Screening films that contain sulfur for work function

To find which of 12 films that contain sulfur has a work function of 4.12 eV within 0.08 eV, candidates are calculated singly with PBEsol in Quantum ESPRESSO.

Below is the mean nearest-neighbour distance of each candidate, taken from earlier calculations.

\begin{tabular}{lrrr}
\hline
candidate & crystal structure & film & mean nearest-neighbour distance (Å) \\
\hline
MnS2(001) & Fd-3m & 4.7 Å & 2.1514 \\
ScS(001) & rock salt & 7.7 Å & 2.4897 \\
Cr3S4(001) & C2/m & 15.5 Å & 2.2896 \\
IrS2(001) & Pa-3 & 5.7 Å & 2.2943 \\
OsSbS(001) & P2\_1/c & 5.8 Å & 2.3596 \\
Be2Cd3TeS4(100) & I-4m2 & 5.8 Å & 2.2832 \\
HfSiS(100) & P4/nmm & 5.3 Å & 2.5360 \\
MgMnS2(001) & – & 10 Å, Mn at the surface & 2.5002 \\
YPbPS(110) & P4/mmm & 11.5 Å & 2.7857 \\
Ba2TiNbS6(10-10) & P-3m1 & 17.5 Å & 2.5681 \\
GaInS3(001) & C2/m & 21.0 Å & 2.3398 \\
NbPS(001) & Immm & 11.9 Å & 2.4356 \\
\hline
\end{tabular}

The choice among films that contain sulfur is guided by earlier results. Within films that contain sulfur, a larger mean nearest-neighbour distance mostly comes with a smaller work function.

1. For Ba2TiNbS6(10-10), the first candidate, the work function comes out as 3.75 eV.
2. Too low, so the search moves to a smaller mean nearest-neighbour distance. ScS(001), with 2.4897 Å, gives 2.93 eV.
3. Contrary to the rule, ScS(001) leads away from the target. The mean nearest-neighbour distance alone does not decide the outcome, and the search continues. Since the value is below the target, Be2Cd3TeS4(100) is chosen for its smaller mean nearest-neighbour distance of 2.2832 Å. Its result is 4.15 eV.

This crystal meets the target of 4.12 eV, so the search stops here.